Finding the strain along [111] under uniaxial stress that gives BP (zinc blende) its target uniaxial stress

At which strain along [111] under uniaxial stress does the uniaxial stress of BP (zinc blende) come to 4.29 GPa, within 0.40 GPa? We answer this with LDA runs in CP2K. The only settings we can calculate are -1, -0.5, +0.5 and +1 %.

Starting point −0.5 %. Result: −2.16 GPa.
The current value is too low. Because more stretching needs more tensile stress, the search continues with +1 % and gets 4.19 GPa.
The result falls within the tolerance, and the search ends.